# Biaxial strain in the (0001) plane and the density of Ge2SnSe3 (P-3m1)

The biaxial strain in the (0001) plane is varied until the calculated density of Ge2SnSe3 (P-3m1) comes within 0.01 g/cm³ of 5.93 g/cm³. All runs use AM05 in VASP. No settings other than 0, +1, +2 and +3 % are accessible to calculation.

A first calculation at 0 % gives a value of 5.99 g/cm³. At this stage the result was too high. It is known that stretching a crystal usually lowers its density. Accordingly, the search moved to +2 %, where the calculated value was 5.86 g/cm³. The straight line through the two most recent points crosses the target at about +0.9 %. A run at +1 %, the nearest available setting, gives 5.93 g/cm³. This result lies within the tolerance, and the search ended.